## Finding a crystal with the right gap between filled and empty levels among nitrogen-doped crystals

The question here is which of 10 nitrogen-doped crystals has a gap between filled and empty levels of 2.9 eV, within 0.1 eV. We calculate the gap between filled and empty levels one candidate at a time with HSE06 in the unnamed plane-wave code. Each candidate's distance to the site's neighbours is already known from earlier calculations, and the table collects them:

| candidate | crystal structure | defect | mean distance to neighbours (Å) |
|---|---|---|---|
| BaSrCa2Sb2O | I4mm | N-doped, cell of 35 atoms | 2.441 |
| Ba2LaRuO6 | P-1 | N-doped, cell of 40 atoms | 1.637 |
| Cu2GeSe2S | Cmc2_1 | N-doped, cell of 36 atoms | 1.956 |
| Ba3SnO | Pm-3m | N-doped, cell of 40 atoms | 2.691 |
| KNbO3 | Amm2 | N-doped, cell of 40 atoms | 2.047 |
| Ca2PtO4 | Pbam | N-doped, cell of 28 atoms | 1.990 |
| AgSbS | Pnma | N-doped, cell of 24 atoms | 2.155 |
| Na3InP2O8 | C2/m | N-doped, cell of 42 atoms | 1.647 |
| Mg2VO3 | Immm | N-doped, cell of 36 atoms | 2.084 |
| CaV2O5 | Pmmn | N-doped, cell of 32 atoms | 1.568 |

Earlier results for nitrogen-doped crystals show that those with a larger distance to the site's neighbours mostly have a smaller gap between filled and empty levels, and we use this to guide the choice.

The first candidate is N-doped AgSbS, which gives 0.0 eV. This is below the target. The next crystal is N-doped CaV2O5, whose distance to the site's neighbours of 1.568 Å is smaller. It gives 2.9 eV. This result is close enough to 2.9 eV, which makes it the crystal we were after.